Calculations with rev-vdW-DF2, performed in VASP, are used to determine the pressure at which the minimum direct gap of AlB2N3 (Cm) equals 3.51 eV to within 0.01 eV. Within this study, a crystal can be evaluated at 0, 3, 6 and 12 GPa only.

The initial setting is 12 GPa. This gives 3.31 eV. The first run used the extreme setting, and the value it gave is too low. Only settings on one side of the range remain, so 6 GPa is tried next. It gives 3.42 eV. A linear estimate from the two latest runs gives approximately 1.1 GPa. The nearest available setting is 0 GPa, where the result is 3.51 eV. This agrees with the target of 3.51 eV within the tolerance, and the search ends after three runs.